Locating a wanted effective electron mass among crystals that contain gallium

To find an effective electron mass of 0.130 mₑ, within 0.020 mₑ, among 10 crystals that contain gallium, we evaluate the candidates one at a time with PBE+D3(BJ) in SIESTA. A prior relaxation with PBEsol supplies the crystal structures for these calculations. Earlier calculations give the band gap of each candidate, as the table below lists.

| candidate | band gap (eV) |
|---|---|
| Ga3SbAsP (Cm) | 0.54 |
| Ga2O3 (C2/m) | 2.20 |
| Al2GaIn2P5 (Cm) | 1.23 |
| MgGa2GeN4 (I-4) | 2.03 |
| Ga3InN4 (P3m1) | 0.82 |
| La2AlGaO6 (P4/mcc) | 3.49 |
| GaAlP2 (Pmc2_1) | 1.43 |
| AlGaIn2S6 (Cm) | 1.06 |
| AlGaInAs3 (Fdd2) | 0.70 |
| Ga5CuS8 (P-42m) | 1.16 |

The search draws on a trend among crystals that contain gallium: in earlier results, those with a larger band gap mostly show a larger effective electron mass.

1. We begin with AlGaIn2S6 and obtain 0.448 mₑ.
2. Since the value is too high, the search moves to Ga3SbAsP, whose band gap is smaller at 0.54 eV. Its result is 0.049 mₑ.
3. The last two results, joined by a straight line, reach the target at a band gap of about 0.65 eV. Next comes AlGaInAs3, the closest left at 0.70 eV, which gives 0.050 mₑ.
4. Too low, so we pick a crystal with a larger band gap. The choice is Ga3InN4, at 0.82 eV, which gives 0.119 mₑ.

This meets the target of 0.130 mₑ, so this crystal is the one sought.